Selecting one of the crystals that contain zinc by its formation energy

The task: find, among 13 crystals that contain zinc, one with a formation energy of -0.704 eV/atom, to within 0.080 eV/atom. Each candidate is calculated separately with PBE in the unnamed code. Each candidate's mean nearest-neighbour distance has been calculated before. The values are listed below.

```
candidate,structure,mean nearest-neighbour distance (Å)
ZnPt3,Cu3Au type,2.778
ZnPb2F6,I4/mmm,2.246
ZnGaCuSb2,Pmmm,2.727
ZnSiO3,Cm,1.751
TiZnCO,R3m,1.928
Zn4Cd4SeS7,P3m1,2.442
TiZn3,Cu3Au type,2.773
HfZnO3,Cm,1.983
MgZnO2,P-6m2,2.025
MgZn4CoO6,P3m1,1.993
ZnCd3Se4,P-43m,2.570
ZnPb2TeSe2,Immm,2.929
ZnSi2SnO7,C2,1.712
```

Earlier results for crystals that contain zinc show that a larger mean nearest-neighbour distance mostly goes with a higher formation energy. This guides the choice. We calculate ZnGaCuSb2 first. It gives 0.187 eV/atom. Too high. We move to a smaller mean nearest-neighbour distance and pick ZnPb2F6, whose mean nearest-neighbour distance is 2.246 Å. This gives -2.299 eV/atom. From a straight line through the two most recent points, a mean nearest-neighbour distance of about 2.555 Å is expected to meet the target. Among those left, ZnCd3Se4 (2.570 Å) is nearest, and its result is -0.641 eV/atom. That matches the target. The search stops here.